### Setting the density of states near the Fermi level of MoSiGe (I4mm) by means of the thickness of a film with (110) faces

Calculations with GPAW at the LDA level were used to find the thickness of a film with (110) faces for which the density of states near the Fermi level of MoSiGe (I4mm) lies within 0.003 states/eV per atom of 0.542 states/eV per atom. I could run the calculations only at the following settings: 4.6, 6.8, 9.1 and 11.4 Å.

The starting point was 6.8 Å, where the value came out as 0.711 states/eV per atom. Too high a value and no indication of direction led to a second run, at 11.4 Å, which yielded 0.541 states/eV per atom. Since this value lies within the tolerance, no further runs were needed, and the search took two runs in total.